The question is which biaxial strain in the (0001) plane gives SiC (P6_3mc) a density of 3.137 g/cm³, within a tolerance of 0.006 g/cm³. Each step is a calculation with PBEsol, carried out in CP2K. Because runs can only be performed at -1, -0.5, 0, +0.5 and +1 %, the question comes down to choosing among these settings.

The search begins at 0 %, where the result is 3.192 g/cm³.

It is known that stretching a crystal usually lowers its density. Since the value found so far is too high, the search shifts accordingly to +1 %, where the result is 3.135 g/cm³.

This is within the tolerance of the target value, so no further runs are needed.